The aim was a uniaxial stress of 2.9 GPa for NbAsO5 (P4/nmm), with a tolerance of 0.3 GPa, reached by varying the strain along [110] under uniaxial stress. All runs were done in MACE at the MACE-MPA-0+D3(BJ) level. Runs were available for -2, -1, +1 and +2 %, and only for these.

Starting at -1 %, the calculation returned -1.4 GPa. The value so far was too low. Because more stretching needs more tensile stress, the next run used +1 %, which gave 1.4 GPa. From the last two runs, a linear estimate placed the target near +2.1 %. Since +2 % was the closest available setting, it was used, giving 2.8 GPa. With this the target of 2.9 GPa was met within the tolerance, and the search stopped.